We want the strain along [11-20] under uniaxial stress at which BeTe (wurtzite) has a volume per atom of 22.188 Å³, to within 0.010 Å³. The runs use PBEsol in VASP 6.6.1. The available settings are -0.75, 0, +0.75 and +1.5 %. There are no runs at any other setting.

Starting point: 0 %, which gives 22.083 Å³.

The value so far is too low. Since stretching a crystal usually gives it more volume, the next setting to try is +0.75 %, on the side that this points to. It gives 22.182 Å³.

That is within the tolerance, so the search stops here.